## Minimum direct gap across crystals that contain oxygen: progress toward a match

Using GLLB-SC in GPAW, we searched among 12 crystals that contain oxygen for one whose minimum direct gap is 2.4 eV, allowing a deviation of 0.1 eV, and calculated the candidates one by one. Structural relaxation had already been carried out with PBEsol before these values were calculated.

The table below gives the mean atomic mass of each candidate, which was known before the search began.

```
candidate         structure  mean atomic mass (u)
Sr2HfTiO6            P4/mmm                 49.76
Rb6CuAuO2             P-6m2                 80.53
TiO2                  Fd-3m                 26.62
GaBO3                  R-3c                 25.71
K3AuO                 Pm-3m                 66.05
ZrO2               P4_2/mnm                 41.07
HfTiPb2O6              I4/m                 73.68
RbLiTa2O6               R32                 55.03
BaSrTi2O6              I4mm                 41.67
Bi2SeO2              I4/mmm                105.79
SnPbO3     cubic perovskite                 74.78
AlCuO2                 R-3m                 30.63
```

For crystals that contain oxygen, previous results indicate that the minimum direct gap tends to be smaller where the mean atomic mass is higher, and the choice of the next candidate followed this trend.

For SnPbO3, the first candidate, the minimum direct gap turned out to be 4.7 eV.

With the value above the target, we moved to Bi2SeO2, whose mean atomic mass of 105.79 u is higher, and found 2.5 eV.

The calculation for Bi2SeO2 gave 2.5 eV, which satisfies the target of 2.4 eV. In total the search took two runs.